Finding the pressure for a target Fermi velocity in Pt (fcc)

We look for the pressure at which Pt (fcc) has a Fermi velocity of 4.19 ×10⁵ m/s. A deviation of up to 0.02 ×10⁵ m/s is accepted. The calculations use LAK in VASP 6.6.1. Calculations are available only at 0, 4, 8 and 16 GPa.

The search starts at 0 GPa. The result is 4.00 ×10⁵ m/s.

The first run was made at a setting at one end of the range, and its value was too low, so only settings on one side remain. The next run therefore uses 4 GPa, which gives 4.10 ×10⁵ m/s.

A linear estimate from the last two runs puts the target near 7.6 GPa. The closest setting that can be used is 8 GPa. The run there gives 4.20 ×10⁵ m/s.

This value is close enough to 4.19 ×10⁵ m/s. The search ends after three runs.